### Target maximum zone-centre phonon frequency without LO shift in crystals that contain antimony: candidate search

Which of 13 crystals that contain antimony has a maximum zone-centre phonon frequency without LO shift of 375 cm⁻¹, within 10 cm⁻¹? The maximum zone-centre phonon frequency without LO shift is calculated with PET-MAD-S 1.6+D3(BJ) in UPET 0.3.1 for one candidate at a time. The table below lists the mean nearest-neighbour distance of every candidate, taken from earlier calculations.

```json
[
  {"candidate": "SbAsTe2S (R3m)", "mean nearest-neighbour distance (Å)": 2.84},
  {"candidate": "AlSb (zinc blende)", "mean nearest-neighbour distance (Å)": 2.66},
  {"candidate": "SbP5 (Cm)", "mean nearest-neighbour distance (Å)": 2.28},
  {"candidate": "BiSb3Te3Se3 (Pm)", "mean nearest-neighbour distance (Å)": 2.90},
  {"candidate": "Al2InSb3 (I-4m2)", "mean nearest-neighbour distance (Å)": 2.69},
  {"candidate": "Al2Ga2SbAs3 (Amm2)", "mean nearest-neighbour distance (Å)": 2.47},
  {"candidate": "B7Sb4P3 (R3m)", "mean nearest-neighbour distance (Å)": 2.07},
  {"candidate": "Al4SbAs3 (Amm2)", "mean nearest-neighbour distance (Å)": 2.48},
  {"candidate": "AlGa2Sb3 (Imm2)", "mean nearest-neighbour distance (Å)": 2.65},
  {"candidate": "GeSnSb4Te8 (Cm)", "mean nearest-neighbour distance (Å)": 2.97},
  {"candidate": "BiSbTe3 (P2/m)", "mean nearest-neighbour distance (Å)": 3.04},
  {"candidate": "MgSbSe3 (R-3)", "mean nearest-neighbour distance (Å)": 2.55},
  {"candidate": "Al3SbAsP (Cm)", "mean nearest-neighbour distance (Å)": 2.43}
]
```

For crystals that contain antimony, earlier results indicate that maximum zone-centre phonon frequencies without LO shift mostly fall as mean nearest-neighbour distances rise. Candidates are chosen accordingly.

1. The first candidate is SbAsTe2S, with a maximum zone-centre phonon frequency without LO shift of 217 cm⁻¹.
2. That is too low. Next comes a crystal with a smaller mean nearest-neighbour distance: AlGa2Sb3, at 2.65 Å. It gives 321 cm⁻¹.
3. From a straight line through the last two points, the target corresponds to a mean nearest-neighbour distance of about 2.55 Å. MgSbSe3, at 2.55 Å, comes nearest among those left and yields 264 cm⁻¹.
4. The result for MgSbSe3 moved away from the target, against the rule of thumb. Mean nearest-neighbour distance is not all that counts. The search continues. Since the value falls short, we turn to Al3SbAsP, with a smaller mean nearest-neighbour distance of 2.43 Å. The result is 414 cm⁻¹.
5. By a linear estimate from the last two results, the target lies at about 2.46 Å in mean nearest-neighbour distance. Next is Al2Ga2SbAs3 (2.47 Å): 376 cm⁻¹.

This crystal is the one sought. Search complete.